Locating the biaxial strain in the (010) plane at which YGa9In2N12 (P1) attains a given minimum direct gap

At which biaxial strain in the (010) plane does the minimum direct gap of YGa9In2N12 (P1) come to 1.26 eV, to within 0.01 eV? This question is addressed through PBE calculations carried out in the unnamed plane-wave code. The available settings are limited to -3, -1.5, 0, +1.5 and +3 %, and calculations at intermediate values are not possible.

The initial run was made at 0 % and produced 1.19 eV. The result lies below the target. Since one run alone does not indicate the direction of change, a further calculation was performed at −1.5 %. It gave 1.24 eV. As the last step did not go far enough, though in the right direction, the next setting was −3 %. It produced 1.26 eV. This lies within the tolerance of the target, and the search is concluded after three runs.